Our question concerns GaFe4Os2Sn (Amm2): which biaxial strain in the (010) plane yields a maximum atomic spin moment of 2.35 μB within 0.01 μB? We proceed by running PBEsol calculations in VASP. Since calculations could be done at -2.4, -1.2, 0, +1.2 and +2.4 % only, the question must be answered among these values.

We begin at 0 % and obtain 2.23 μB. The value is below the target. With only one point we cannot tell the direction, so we try +1.2 % as well, which gives 2.28 μB.

From a straight line through the two latest points, the target should lie at roughly +2.9 %. A run at +2.4 %, the nearest setting to this, yields 2.35 μB. That is close enough to 2.35 μB, and the search stops after three runs.

The complete sequence of runs is set out in the following table.

| strain (%) | max. spin moment of an atom (μB) |
|---|---|
| 0 | 2.23 |
| 1.2 | 2.28 |
| 2.4 | 2.35 |